### Finding among crystals of space group C2 a crystal with a target band gap

We searched among 8 crystals of space group C2 for one with a band gap of 1.172 eV, within 0.200 eV, calculating the band gap of one candidate at a time with r2SCAN in VASP. The mean nearest-neighbour distance of each candidate was already known from earlier calculations and is listed below.

\begin{tabular}{lr}
\hline
candidate & mean nearest-neighbour distance (Å) \\
\hline
TiTa2Si3Ge3 & 2.6071 \\
Sc2AlInSi4O14 & 1.7016 \\
Si3Ge5Sn2 & 2.4496 \\
Si3Ge5Sn2C10 & 1.9644 \\
MgBe3Ge4P8 & 2.2343 \\
Zn2Cu4SiGeS8 & 2.2344 \\
Li4GeCO6 & 1.6409 \\
CoRu4Mo3 & 2.4642 \\
\hline
\end{tabular}

Among crystals of space group C2, earlier results showed that the band gap was mostly smaller where the mean nearest-neighbour distance was larger. The search followed this trend. For the first candidate, Li4GeCO6, the calculation gave 4.991 eV. Being too high, the result led to the choice of Si3Ge5Sn2, a crystal with a larger mean nearest-neighbour distance of 2.4496 Å, which yielded 0.711 eV. The last value fell short of the target, so Zn2Cu4SiGeS8, with its smaller mean nearest-neighbour distance of 2.2344 Å, was calculated next, giving 1.264 eV. With the value inside the tolerance around the target of 1.172 eV, this crystal was the answer, found after three runs.